# Tuning the Fermi velocity of ZrTe2 (CdI2 type) by biaxial strain in the (0001) plane

The question is which biaxial strain in the (0001) plane brings the Fermi velocity of ZrTe2 (CdI2 type) to 4.936 ×10⁵ m/s, within 0.040 ×10⁵ m/s. It is answered by rev-vdW-DF2 calculations carried out with Quantum ESPRESSO. The calculations used crystal structures relaxed with PBE+D3(BJ). Runs are available at 0, +1, +2 and +3 % and at no intermediate or further settings.

The first run, at +2 %, gives 4.673 ×10⁵ m/s. The value is below the target, and the direction of change is not yet known, so a second run is done at +3 %, giving 4.378 ×10⁵ m/s. A linear estimate based on the last two runs gives +1.1 %. This is rounded to the nearest available setting, +1 %, which gives 4.962 ×10⁵ m/s. This meets the target within the tolerance. The search stops here, with three runs made in total.